### Screening of crystals of three elements for a target band gap

To identify a crystal with a band gap of 0.88 eV (tolerance 0.08 eV) among 9 crystals of three elements, revPBE+SOC calculations were run in GPAW 26.7.0 for one candidate at a time. All crystal structures had been relaxed with r2SCAN before these calculations. The mean atomic mass was already known for every candidate and is listed below.

| candidate | structure | mean atomic mass (u) |
|---|---|---|
| Mg2CdN2 | P-3m1 | 38 |
| CuAg2Sn | P3m1 | 99 |
| SrMg2N2 | P-3m1 | 33 |
| GaAlAs2 | P3m1 | 62 |
| InB3As4 | P-43m | 56 |
| TaNbW2 | P2/m | 160 |
| CaMg2N2 | P-3m1 | 23 |
| Al3InAs4 | P-43m | 62 |
| Mg2ZnN2 | P-3m1 | 28 |

The choice was guided by earlier results for crystals of three elements, in which a higher mean atomic mass mostly went with a smaller band gap. The search began with Mg2CdN2, which gave 0.52 eV. The result was too low, so a crystal with a lower mean atomic mass was chosen next: Mg2ZnN2, with a mean atomic mass of 28 u. It gave 0.87 eV. This crystal met the requirement, and the search ended after two runs.